This section describes a search among 14 films that contain oxygen for an electron affinity of 3.747 eV, with a tolerance of 0.100 eV. Calculations are performed with HSE06 in the unnamed code, one candidate at a time. These calculations were performed on structures that had already been relaxed at the PBE level.

Earlier calculations provide the band gap for each candidate. These values are collected below.

| candidate | crystal structure | film | band gap (eV) |
|---|---|---|---|
| KSbO3(11-20) | R-3 | 11.0 Å | 3.905 |
| Mg3Zn2O5(001) | Immm | 15.1 Å | 2.743 |
| RbBiO2(001) | C2/c | 5.0 Å | 3.458 |
| MgSnO3(11-20) | R-3 | 5.3 Å | 3.495 |
| Mg2ZnO3(010) | Immm | 4.3 Å | 3.752 |
| ZnAlInO4(11-20) | R3m | 4.9 Å | 2.662 |
| MgZn2O3(010) | Imm2 | 19.6 Å | 3.120 |
| Mg2TiSiO6(0001) | – | 9 Å, Si at the surface | 5.072 |
| Zr3HfO8(001) | Immm | 6.9 Å | 5.298 |
| Al2O3(100) | Pbcn | 10.6 Å | 5.591 |
| SrTiO3(100) | I4/mcm | 8.3 Å | 3.898 |
| SnO2(100) | P4_2/nmc | 10.8 Å | 1.629 |
| In2WO6(001) | P4_2/mnm | 14.5 Å | 2.655 |
| MgCd3O4(010) | Cm | 8.9 Å | 2.216 |

Among films that contain oxygen, earlier results show that the electron affinity is mostly smaller where the band gap is larger. The candidates are chosen with this in mind.

The first candidate is ZnAlInO4(11-20), for which an electron affinity of 3.931 eV is obtained. A larger band gap is sought in the next candidate because the last result lies above the target. This leads to Mg3Zn2O5(001), with 2.743 eV, which gives 3.766 eV. With this result inside the tolerance, the crystal is identified as the one sought, after two runs.